Matching a wanted lattice parameter c across crystals of space group I-42d that contain phosphorus

The task: find one of 8 crystals of space group I-42d that contain phosphorus whose lattice parameter c is 10.601 Å, within 0.040 Å. We calculate candidates one by one with PBE in GPAW. Each candidate comes with a known mean atomic mass, listed below.

```
candidate  mean atomic mass (u)
ZnSiP2                     38.9
LiPN2                      16.5
MgSiP2                     28.6
CuSnP2                     61.1
CdSiP2                     50.6
CuPbP2                     83.2
CuGeP2                     49.5
CuSiP2                     38.4
```

For crystals of space group I-42d that contain phosphorus, earlier results link the two properties: when the mean atomic mass is higher, the lattice parameter c is mostly larger. We choose candidates with this in mind.

1. The search begins with CuSiP2, at a lattice parameter c of 10.326 Å.
2. The value falls short. We choose CuGeP2, whose mean atomic mass of 49.5 u is higher. The calculation yields 10.627 Å.

This crystal fits the target of 10.601 Å. We end the search here.